I sought the biaxial strain in the (100) plane at which the minimum direct gap of Al2AsPO8 (P222) comes to 3.72 eV with a tolerance of 0.01 eV, running PBE+D3(BJ) calculations in VASP at several settings. Calculations are available only at the following settings: -2.4, -1.6, -0.8 and 0 %.

I started the search at 0 %, where the value comes out as 3.60 eV. I began at one end of the range of settings, and the result there was too low. All remaining candidates lie on the opposite side, so the second run uses −1.6 %. It gives 3.68 eV. A linear estimate from the last two results places the target near −2.40 %. I therefore ran at −2.4 %, the closest setting available, which gives 3.72 eV. This meets the target of 3.72 eV within the tolerance, which concludes the search.

I summarise the runs of this section in the table below, keeping the order in which they were done.

| strain (%) | minimum direct gap (eV) |
|---|---|
| 0 | 3.60 |
| −1.6 | 3.68 |
| −2.4 | 3.72 |